# Finding the biaxial strain in the (0001) plane that gives Co5Cu (P-6m2) the wanted strain normal to the plane

The question is simple to state: what biaxial strain in the (0001) plane gives Co5Cu (P-6m2) a strain normal to the plane of −1.884 %, to within 0.200 %? Calculations with MEAM in LAMMPS provide the answer. For this question, I am limited to -3, -1.5, +1.5 and +3 %.

The first run, at −3 %, gives 2.583 %. My result is too high at this point. Since a crystal that is stretched in a plane usually gets thinner across it, the next setting should be +1.5 %. It gives −1.266 %. The direction was right and the step too small. At +3 %, further on, the value is −2.489 %. Neither +1.5 % nor +3 % gives a result within the tolerance, although the target of −1.884 % lies between them and no setting is available in between. The closest is +3 % with −2.489 %. Interpolating linearly, I estimate that the target is reached at about +2.3 %.